## A worked example: setting the volume per atom of SrZrSnPbO6 (P4/mmm) through the pressure

Our question concerns SrZrSnPbO6 (P4/mmm): for which pressure is its volume per atom equal to 13.65 Å³, within a tolerance of 0.03 Å³? We answer it by calculation, using VASP 6.6.1 with PBEsol. The calculations can be carried out only at the following settings: 0, 2.5, 5 and 7.5 GPa.

At 0 GPa, the calculated value is 13.83 Å³. The current value is too high. From physics we expect the following: pressure lowers the volume per atom. Following this, we continue with 2.5 GPa and obtain 13.63 Å³. The result meets the target of 13.65 Å³ within the tolerance, and no further runs are needed. If we interpolate between the results, we find that exactly 13.65 Å³ would be obtained at approximately 2.25 GPa.